Finding a crystal with a target shear modulus among crystals that contain sodium

To find which of 9 crystals that contain sodium has a shear modulus of 38.72 GPa, within 1.00 GPa, we run PBEsol calculations in the unnamed code on one candidate at a time. From earlier calculations we already know the formation energy for each candidate:

| candidate | structure | formation energy (eV/atom) |
|---|---|---|
| NaLi2Sc3N3Cl3 | Cm | −1.6636 |
| Na2AlNiF7 | Imma | −2.7775 |
| Na4Mg4SbP3 | Cm | −0.3970 |
| NaAsSe2 | R-3m | −0.5222 |
| NaIn | Fd-3m | −0.1552 |
| NaGa2AgTe4 | I-4 | −0.3529 |
| Na7Ag2P3 | C2/m | −0.1595 |
| NaIn3Ag2S6 | C2/m | −0.5730 |
| RbNaBi2F8 | P2/m | −2.5378 |

In earlier results for crystals that contain sodium, the shear modulus mostly falls as the formation energy rises, so a higher formation energy points to a lower shear modulus. This guides our choice.

We start with NaLi2Sc3N3Cl3. Its shear modulus comes out as 36.40 GPa.

The result is below the target, so we move to a lower formation energy. The crystal RbNaBi2F8, at −2.5378 eV/atom, gives 21.08 GPa.

This is a step in the wrong direction: RbNaBi2F8 breaks the rule of thumb. More than formation energy matters here, and we keep looking. Since the value is too low, the next candidate has a lower formation energy: Na2AlNiF7 with −2.7775 eV/atom, giving 38.53 GPa.

So this is the crystal we wanted, found after three runs.